### Screening bismuth-doped crystals for a target change in volume per atom

One candidate at a time, the change in volume per atom is calculated with PET-OMAD-S+D3(BJ) in UPET 0.3.1 until one of 10 bismuth-doped crystals gives 3.3 % within 0.2 %.

Distance to the site's neighbours of each candidate, from earlier calculations:

```
candidate   crystal structure                      defect  mean distance to neighbours (Å)
MoTeSe                  P-3m1  Bi-doped, cell of 24 atoms                           2.8070
WMoS4                   P-6m2  Bi-doped, cell of 24 atoms                           2.6258
Sb4Te3Se3                 P-1  Bi-doped, cell of 30 atoms                           3.0425
Mg2ZnCdO4                Amm2  Bi-doped, cell of 32 atoms                           2.2586
MgCdHg2Se4               Pmm2  Bi-doped, cell of 32 atoms                           2.7616
Ba2TiSnO6                Amm2  Bi-doped, cell of 40 atoms                           2.1710
MgGeP2                  I-42d  Bi-doped, cell of 32 atoms                           2.6023
Sb2Te2Se                 C2/m  Bi-doped, cell of 30 atoms                           3.0774
MoSeS                    P3m1  Bi-doped, cell of 36 atoms                           2.8495
SiC                       R3m  Bi-doped, cell of 40 atoms                           2.1203
```

Among bismuth-doped crystals, those with a larger distance to the site's neighbours have mostly had a smaller change in volume per atom in earlier results. The choice follows this trend. For Bi-doped Sb4Te3Se3, calculated first, the result is 0.8 %. Since the value is below the target, Bi-doped MgGeP2 follows, with its smaller distance to the site's neighbours of 2.6023 Å. It gives 2.4 %. Straight-line estimate: distance to the site's neighbours 2.3547 Å. Next: Bi-doped Mg2ZnCdO4, at 2.2586 Å. Result -0.2 %. Bi-doped Mg2ZnCdO4 does not follow the rule of thumb: its result is further from the target. Other factors besides the distance to the site's neighbours play a part. A smaller distance to the site's neighbours should raise the result. Candidate Bi-doped SiC (2.1203 Å) gives 3.2 %. The target was 3.3 %, and this crystal meets it. Search stopped after four runs.